The task was to find a crystal with a minimum direct gap of 3.8 eV, within 0.1 eV, among 13 crystals of three elements. Calculations used HSE06 in VASP, one crystal after another. The geometries came from an earlier relaxation with LDA.

We already had the mean atomic mass of all candidates. Here it is.

```
candidate  structure  mean atomic mass (u)
Na2SeO        P6_3mc                 35.24
HfTiO4        P2_1/c                 48.39
TiBr2O        P4/mmm                 55.92
MgZnO2          P3m1                 30.42
CsBr2F        P4/mmm                 77.93
LaAlO3          P3m1                 42.78
Al3InN4        Pm-3m                 31.47
Li5Br2Cl3       R-3m                 30.09
LiBS2           P3m1                 20.47
ZnCdO2         P-4m2                 52.45
Al2GaN3       P6_3mc                 27.62
NaBr2F        P4/mmm                 50.45
ZnCdSe2        P-4m2                 83.93
```

For crystals of three elements, earlier data linked mean atomic mass and minimum direct gap. A higher mean atomic mass mostly came with a smaller minimum direct gap. That guided which candidate we tried.

A first calculation on Li5Br2Cl3 gave a minimum direct gap of 6.7 eV. This was too high. We picked TiBr2O, with a higher mean atomic mass of 55.92 u. The result was 1.6 eV. The linear estimate gave a mean atomic mass of about 44.78 u. LaAlO3, at 42.78 u, was the nearest candidate left. Its result was 4.4 eV. We drew a straight line through the last two results. It reached the target at a mean atomic mass of about 45.60 u. The closest remaining candidate was HfTiO4 (48.39 u). It gave 3.8 eV. That was within the tolerance, so this crystal was the one sought. No more crystals were tried.